This section records a search among 12 mercury-doped crystals for one with a change in volume per atom of -0.5 %, with a tolerance of 0.1 %. Candidates are calculated one after another with PBE using the unnamed plane-wave code.

For each candidate, the distance to the site's neighbours is already known from previous calculations and is tabulated below.

```
candidate    crystal structure                      defect  mean distance to neighbours (Å)
GaCoCuAs                Pmn2_1  Hg-doped, cell of 32 atoms                            2.774
Al7As5P2                   R3m  Hg-doped, cell of 56 atoms                            2.630
Ag3Br2Cl                 P-3m1  Hg-doped, cell of 24 atoms                            3.028
InAg3O2                   R-3m  Hg-doped, cell of 24 atoms                            2.776
Zn4Cd2Te3S3                 Cm  Hg-doped, cell of 36 atoms                            2.698
Ga4B2SbP5                 P3m1  Hg-doped, cell of 48 atoms                            2.453
InCoCuSb                Pmn2_1  Hg-doped, cell of 32 atoms                            2.688
LiTaO3                     R3c  Hg-doped, cell of 70 atoms                            2.587
Li2ZrTeO6                   R3  Hg-doped, cell of 40 atoms                            2.182
GaIn2SbAs2                P3m1  Hg-doped, cell of 36 atoms                            2.764
AlGaCu2O4                P-3m1  Hg-doped, cell of 32 atoms                            2.182
InAg6Sn                   Pmm2  Hg-doped, cell of 32 atoms                            3.065
```

In earlier results for mercury-doped crystals, a smaller change in volume per atom was mostly found where the distance to the site's neighbours was larger. This relation, limited to mercury-doped crystals, is used to select candidates. Beginning with Hg-doped Ag3Br2Cl, the result is 1.8 %. Since the result exceeds the target, Hg-doped InAg6Sn is chosen next for its larger distance to the site's neighbours of 3.065 Å. Its value is -0.5 %. This is the crystal sought, as its value is close enough to -0.5 %.